Which of 15 crystals that contain arsenic has a minimum direct gap of 1.61 eV, within 0.08 eV? The minimum direct gap is calculated for one candidate at a time, with AK13 in VASP. Structural relaxation was carried out beforehand, with r2SCAN. The table below lists the candidates together with their mean atomic mass, which is already known.

\begin{tabular}{lr}
\hline
candidate & mean atomic mass (u) \\
\hline
Al7Sb2As2P3 (R3m) & 48.2 \\
In2AsP (I-42d) & 83.9 \\
Ga7Sb2As2P3 (R3m) & 69.6 \\
MgPbAsP (I2\_12\_12\_1) & 84.4 \\
BaAs (P-6m2) & 106.1 \\
AlIn2Sb2As (P3m1) & 95.8 \\
Ga3B2As5 (R3m) & 60.5 \\
Ga3AlAs4 (P3m1) & 67.0 \\
MgGeAsP (I2\_12\_12\_1) & 50.7 \\
ScAsO4 (Cmmm) & 30.6 \\
B7Sb2As2P3 (R3m) & 40.1 \\
AlAs (zinc blende) & 51.0 \\
NbRuAs (half-Heusler) & 89.6 \\
AlGa3InAs5 (R3m) & 72.6 \\
AlGaIn2As4 (R3m) & 78.3 \\
\hline
\end{tabular}

In earlier results for crystals that contain arsenic, the mean atomic mass and the minimum direct gap mostly move in opposite directions: a higher mean atomic mass goes with a smaller minimum direct gap. This is used to select the next candidate. We begin with Ga3B2As5, which gives 0.45 eV. Since the value lies below the target, ScAsO4 follows, with its lower mean atomic mass of 30.6 u. It yields 1.86 eV. A straight line through the last two results puts the target at a mean atomic mass of about 35.9 u. Of the remaining candidates, B7Sb2As2P3 comes nearest (40.1 u), and it gives 1.57 eV. This crystal is therefore the one that was sought, and the search ends here.